The question is at which pressure the lattice parameter a of Al9Ru2 (P2_1/c) reaches 6.2757 Å, within 0.0060 Å. I answered it with PBE calculations in the unnamed code. Only 0, 1.5, 3 and 6 GPa are available as settings for the runs, so intermediate values can't be checked directly.

Starting at 0 GPa, the result is 6.3381 Å.

As the value is too high and pressure usually shortens the lattice parameters, the search shifts to 3 GPa. That run gave 6.2743 Å.

That sits within the tolerance of the target, so no further runs are needed. Total: two runs.

For exactly 6.2757 Å, interpolation between runs gives a setting of about 2.93 GPa.